At which share of S replaced by Se does InS (Pnnm) attain a lattice parameter a of 4.6788 Å within 0.0070 Å? I address this question with PET-MAD-S 1.6+D3(BJ) in UPET. Calculations were feasible at 0, 25, 50, 75 and 100 % and at no other setting.

I start at 0 % and obtain 4.5263 Å.

I began at an extreme of the setting range and obtained a value below the target. That left settings on one side only, and I continued with 50 %, which yielded 4.6321 Å.

A linear estimate from the last two points gives about 72 %. I therefore run at 75 %, the nearest available setting, and get 4.6655 Å.

I continue in the same direction to 100 %, as the previous step was too short. It gives 4.6989 Å.

I could not find a setting that reaches 4.6788 Å within the tolerance. The neighbouring settings 75 % and 100 % bracket the target, yet both miss it. I report 75 % as the closest, at 4.6655 Å, and a straight line between the two results crosses the target at roughly 85 %.